For Ge (P4_32_12), the task is to find the share of Ge replaced by Si at which the mean nearest-neighbour distance comes to 2.413 Å, give or take 0.006 Å. The runs were done with MACE-MPA-0 in MACE. Since the calculations can only be done at 0, 33.3, 50, 75 and 100 %, the question really comes down to which of these settings gets closest.

I started at 0 %, which gives 2.519 Å. Starting at an extreme setting has a useful consequence here: the value was too high, so every remaining candidate lies on the same side. The next run used 33.3 % and returned 2.454 Å. From the last two runs, a linear estimate gives about 54 %. Taking the nearest available setting, 50 %, the result is 2.431 Å. The last two points, joined by a straight line, hit the target at about 63 %. The nearest setting to that is 75 %, which comes out at 2.401 Å. Neither 50 % nor 75 % gives a value within the tolerance, although the target of 2.413 Å lies between their results and they are adjacent settings. The closest is 75 %, with 2.401 Å. A linear estimate places the target at about 65 %.